Which of 11 crystals that contain tellurium has a density of 7.0 g/cm³, within 0.1 g/cm³? To answer this, the density is computed for each candidate in turn, with MACE-MPA-0 in MACE. The mean atomic mass of each candidate is already known and is listed below.

```
candidate	structure	mean atomic mass (u)
BiSbTe3	Immm	142.7
Zn2CdTe2S	Cm	88.4
BiSb3Te4Se2	Cm	124.3
CsCrAs2Te7	C2	111.6
HgSnPb2Te4	P2/m	155.5
NaSbTe2	R-3m	100.0
PtTe	P4_2/mmc	161.3
AlCu2AgTe4	I-42m	96.5
Ge4BiSb3Te10	Pm	118.9
CuGe3Te4	Cmmm	99.0
Pb3Te2Se	C2/c	159.3
```

For crystals that contain tellurium, a higher mean atomic mass has in earlier results usually been accompanied by a higher density. The next candidate was selected accordingly. For the first candidate, CsCrAs2Te7, the density comes out as 4.6 g/cm³. The result lies below the target, so HgSnPb2Te4, whose mean atomic mass is higher at 155.5 u, is calculated next. It yields 7.8 g/cm³. A linear estimate from the last two results places the target near a mean atomic mass of 144.5 u. The closest remaining candidate is BiSbTe3 (142.7 u), which gives 7.1 g/cm³. Its value lies within the tolerance, and it is thus the crystal sought.